At which biaxial strain in the (0001) plane does the in-plane stress of SnC (R3m) come to -3.937 GPa, within 0.500 GPa? This is determined with PET-MAD-S 1.6+D3(BJ) in UPET. No settings other than -1.5, -0.75, +0.75 and +1.5 % were considered in the runs.

Starting at +0.75 %, a value of 2.416 GPa is obtained. The result is too high, and more stretching needs more tensile stress. The next setting is therefore -1.5 %, for which -5.376 GPa is obtained.

Linear estimation from the last two results gives about -1.08 %. At -0.75 %, the nearest setting available, -2.627 GPa is obtained. The search ends without a match. Between the adjacent settings -1.5 % and -0.75 % the target of -3.937 GPa is crossed, but both results are outside the tolerance. The nearest is -0.75 % with -2.627 GPa, and interpolation suggests about -1.11 %.